My question here is simple: what share of In replaced by Al brings the volume per atom of GaInAs2 (P-4m2) to 24.7 Å³, give or take 0.1 Å³? To find out, I ran MACE-MPA-0+D3(BJ) calculations in MACE. I could only run the calculations at 0, 33.3, 66.7 and 100 %, so the answer has to come from those settings.

I started at 100 % and got 22.9 Å³.
Because I had started at an extreme setting and fallen short, there was only one direction left to go. I moved to 66.7 % and obtained 23.8 Å³.
By a straight line through the last two points, the target should lie around 33 %. At 33.3 %, the nearest setting, the result is 24.8 Å³.
That is close enough to the target of 24.7 Å³, so the search ends after three runs.